### Which of the crystals that contain copper has the wanted density of states near the Fermi level

The task is to find, among 13 crystals that contain copper, one whose density of states near the Fermi level is 0.646 states/eV per atom, within 0.020 states/eV per atom. I calculate candidates one by one with PBE+D3(BJ) in CP2K 2026.2. We already have the volume per atom for every candidate from earlier calculations. They are:

```
candidate,volume per atom (Å³)
Cu2PI (P3m1),21.64
Cu2AsCl (P3m1),18.20
Al2CuS4 (R3m),18.37
InCu2Ag (Pm),15.28
CuAuSn2 (Pnnm),21.04
CuSnPF (P4/mmm),17.36
MgZnCu (Imma),14.75
Al3GaCu2 (Pmmm),15.83
Al5Cu4Ag (C2/m),14.36
AlCu5AgSn (R3m),14.06
CuTe (rock salt),20.28
CdCuS2 (P3m1),20.89
CuGePF (P4/mmm),14.68
```

For crystals that contain copper, earlier results show the volume per atom and the density of states near the Fermi level mostly rising together. I use this to pick the next candidate. I start with Al5Cu4Ag, which gives 0.210 states/eV per atom. The value is too low. Next is Cu2PI, with a larger volume per atom of 21.64 Å³, and it gives 0.646 states/eV per atom. This meets the target 0.646 states/eV per atom within the tolerance, and the search ends with this crystal.